We want to find, among 8 films that contain lithium, one with an electron affinity of 3.712 eV, give or take 0.100 eV. Candidates are calculated one after another with LDA in SIESTA 5.4.2. From previous calculations, the mean nearest-neighbour distance of each candidate is as follows.

```
candidate       crystal structure                     film  mean nearest-neighbour distance (Å)
Li3Ag2F5(001)                   –  10 Å, Ag at the surface                                2.011
LiGaO2(010)                Pna2_1                    9.6 Å                                1.832
LiBiO3(11-20)                R-3c                   10.8 Å                                1.952
RbLiO(11-20)             P6_3/mmc                    5.1 Å                                2.097
Li2TiF6(001)             P4_2/mnm                   17.8 Å                                1.873
Li2S(11-20)              P6_3/mmc                    9.7 Å                                2.295
Na2LiBi(10-10)                  –   9 Å, Li at the surface                                2.851
Na3Li2Cl5(001)                  –  14 Å, Li at the surface                                2.567
```

Earlier results for films that contain lithium show that those with a larger mean nearest-neighbour distance mostly have a smaller electron affinity, which guides the choice.

The first candidate is Na3Li2Cl5(001), and its electron affinity comes out as 2.137 eV.

Since the value is too low, a crystal with a smaller mean nearest-neighbour distance comes next. That is RbLiO(11-20), at 2.097 Å, and it yields 1.274 eV.

Against the rule of thumb, RbLiO(11-20) ends up further from the target. The mean nearest-neighbour distance is therefore only part of the picture, and the search continues. Since the value is too low, a crystal with a smaller mean nearest-neighbour distance comes next. That is LiGaO2(010), at 1.832 Å, and it yields 3.937 eV.

From a straight line through the last two results, the mean nearest-neighbour distance we want is about 1.854 Å. The nearest remaining candidate is Li2TiF6(001) (1.873 Å), giving 3.644 eV.

This crystal is the one sought, which ends the search after four runs.